# Finding the thickness of a film with (110) faces that gives WSiGe (I4mm) a chosen surface energy

For WSiGe (I4mm), the question is at which thickness of a film with (110) faces the surface energy reaches 2.16 J/m², within 0.01 J/m². Calculations with PBEsol in GPAW 26.7.0 answer it one run at a time. It helps to keep in mind that the calculations cover just 4.6, 6.9, 9.2 and 11.5 Å, and nothing beyond these settings.

A first calculation at 9.2 Å yields 2.22 J/m². Since the result lies above the target and one run says nothing about the trend, a second run follows at 11.5 Å. The result is 2.26 J/m². The result went in the wrong direction, so the search switches to the other side, at 6.9 Å, which gives 2.21 J/m². That was a move in the right direction, though it fell short. Going further, to 4.6 Å, gives 2.16 J/m². That result lies within the tolerance, and the search ends here, after four runs.